The electron affinity of GaP (zinc blende) as a function of thickness of a film with (110) faces

A series of PBEsol calculations in VASP 6.6.1 was undertaken to establish the thickness of a film with (110) faces at which the electron affinity of GaP (zinc blende) lies within 0.04 eV of 4.35 eV. Calculations can be carried out only at the following settings: 5.8, 9.6, 13.5 and 17.3 Å.

The initial run was made at 13.5 Å and produced 4.45 eV. To determine the direction of change, given that the value is too high, a second run was made at 9.6 Å. It produced 4.46 eV. The last step went in the wrong direction, so the next run was made on the other side, at 17.3 Å. It gave 4.33 eV. With 4.33 eV at 17.3 Å, the target has been met, after three runs.